The task is to find one of 8 crystals that contain palladium whose maximum zone-centre phonon frequency without LO shift is 248 cm⁻¹, within 9 cm⁻¹. The maximum zone-centre phonon frequency without LO shift is obtained from calculations with PBEsol in VASP 6.6.1, made for a single candidate at a time. The table below gives the mean nearest-neighbour distance of every candidate, taken from earlier calculations.

| candidate | structure | mean nearest-neighbour distance (Å) |
|---|---|---|
| AuPd | CsCl type | 2.74 |
| PdB | Pnma | 2.03 |
| PdIrGe2 | Pmc2_1 | 2.47 |
| Y3Zn2Pd | P4/mmm | 3.01 |
| Zn2AlPd | F-43m | 2.63 |
| Pd3Si2 | P-3m1 | 2.47 |
| CoNiPd | P3m1 | 2.47 |
| CoPdSi4 | P4/mmm | 2.34 |

Earlier results for crystals that contain palladium show that those with a larger mean nearest-neighbour distance mostly have a lower maximum zone-centre phonon frequency without LO shift. This guides the choice among the candidates.

The first candidate is CoNiPd, whose maximum zone-centre phonon frequency without LO shift comes out as 280 cm⁻¹. As the last result is too high, we move to Zn2AlPd, whose mean nearest-neighbour distance is larger at 2.63 Å, and obtain 250 cm⁻¹. With this value inside the tolerance, the crystal in question has been found.